Using PBEsol in VASP, runs at several settings of the biaxial strain in the (0001) plane are made until the volume per atom of CoAg (P3m1) lies within 0.01 Å³ of 13.47 Å³. Calculations are available only at -1.5, -1, -0.5 and 0 %.

At −0.5 %, the first run yields 13.57 Å³. The value so far is too high. Since stretching a crystal usually gives it more volume, the next setting is −1.5 %, which gives 13.39 Å³. A straight line through the two latest runs meets the target at roughly −1.06 %. The next run is therefore at −1 %, the nearest available setting, giving 13.48 Å³. This run is within the tolerance, and the search concludes after three runs.